### Selecting among crystals that contain nitrogen by effective electron mass

One candidate at a time, PBEsol calculations in GPAW give the effective electron mass of 13 crystals that contain nitrogen, until one reaches 0.33 mₑ within 0.01 mₑ. Before these calculations, all structures had been relaxed with LDA. For each candidate, the band gap is already known from earlier calculations:

```
candidate      structure  band gap (eV)
Y2ScAlGaIn3N8         Cm            1.3
ScInN2              R-3m            1.8
InBN2               P3m1            0.4
YScAl2N4            P2/m            0.5
YScInN3             Imm2            1.1
ScInN2              P3m1            1.1
Ge4SN4O               Cm            2.7
YScGaN3             Imm2            0.8
HfSi4GeN8            R3m            1.5
H4NF              P6_3mc            6.5
RbKH4N2               Pm            2.3
Y6ScInN8            C2/m            0.4
Sc2AlInN4           Pmm2            1.2
```

Among crystals that contain nitrogen, a larger band gap mostly goes with a larger effective electron mass, according to earlier results. This guides the choice of candidates. Calculation of YScInN3 comes first and gives 0.38 mₑ. To lower the result, the search moves to a smaller band gap, choosing YScAl2N4 (0.5 eV). Its result is 0.33 mₑ. This crystal meets the target of 0.33 mₑ, found after two runs.